Matching a required minimum direct gap of AlCuO2 (R-3m) through the biaxial strain in the (0001) plane

Using PBEsol in GPAW, we searched for the biaxial strain in the (0001) plane at which the minimum direct gap of AlCuO2 (R-3m) came to 2.513 eV, within 0.007 eV. For the geometry, structures that had previously been relaxed with PBE were used. Runs were possible only at the settings -2.4, -1.2, 0, +1.2 and +2.4 %, so the calculations were limited to these values.

At 0 %, the first calculation gave 2.562 eV. The value was above the target. Since one run could not show the direction, a second run was made at +1.2 %, which gave 2.598 eV. A linear estimate based on the last two runs gave about -1.6 %. The run at the nearest available setting, -1.2 %, gave 2.527 eV. Moving in the same direction, the next run was made at -2.4 %, further on than before. It gave 2.492 eV. Although the target of 2.513 eV fell between the results of -2.4 % and -1.2 %, neither of these neighbouring settings came within the tolerance, so the search found no setting. The nearest result was 2.527 eV, obtained with -1.2 %. Linear interpolation placed the target at roughly -1.7 %.

Every calculation mentioned so far is shown in the table below, listed in the order in which it was run.

| strain (%) | minimum direct gap (eV) |
|---|---|
| 0 | 2.562 |
| 1.2 | 2.598 |
| -1.2 | 2.527 |
| -2.4 | 2.492 |